### Target band gap within a set of crystals that contain zinc

The task is to find, among 16 crystals that contain zinc, one with a band gap of 3.4 eV within 0.1 eV. The band gap is calculated with rSCAN in VASP, candidate by candidate. The structures used here had been relaxed with r2SCAN.

Known mean atomic masses of the candidates:

```
candidate            mean atomic mass (u)
V2Zn2O7 (C2/m)                      31.33
NaZnSb (P4/nmm)                     70.04
Mg3Zn2CdO6 (Pm)                     34.34
Mg5Zn2O7 (Immm)                     26.02
ZnHgSb (P4/nmm)                    129.24
Zn5Se2S3 (Cm)                       58.10
MgZnCd3Te4Se (C222)                101.63
Zn2HgTe2Se (P3m1)                  110.92
ZnCd3HgTe4Se (C222)                119.26
ZnSn2Pb3S6 (P4mm)                   93.06
Zn2CdHgTe4 (R3m)                   119.27
K6ZnCdH10 (I-42m)                   23.47
Zn2Ge2Sb3P (C2)                     84.03
MgZnSi2O6 (Cm)                      24.18
ScZn2Se3F (P-6m2)                   61.66
ZnPb5Te6 (C2/m)                    155.58
```

Among crystals that contain zinc, a higher mean atomic mass has mostly gone with a smaller band gap in earlier results, and the choice follows this. Run 1, Mg3Zn2CdO6: 1.7 eV. The value falls short, so we choose a lower mean atomic mass. K6ZnCdH10, with 23.47 u, gives 4.0 eV. Linear estimate from the last two results: mean atomic mass about 26.31 u. Nearest remaining: Mg5Zn2O7, with 26.02 u, giving 3.3 eV. Mg5Zn2O7 meets the target with 3.3 eV, after three runs.